This entry looks for the strain along [110] under uniaxial stress at which MgAl2O4 (spinel) has a band gap of 5.04 eV, within 0.01 eV. The runs use PBEsol in the unnamed code. Calculations can be run at -1, 0, +1 and +2 % and at no other settings.

The first calculation is done at 0 %. It gives 5.20 eV. The value lies above the target. A second point is needed. At +1 %, the result is 5.12 eV.

A linear estimate from the last two runs puts the target near +2.0 %. The run is made at +2 %, the closest available setting. The result is 5.04 eV. This is within the tolerance of the target. The search ends.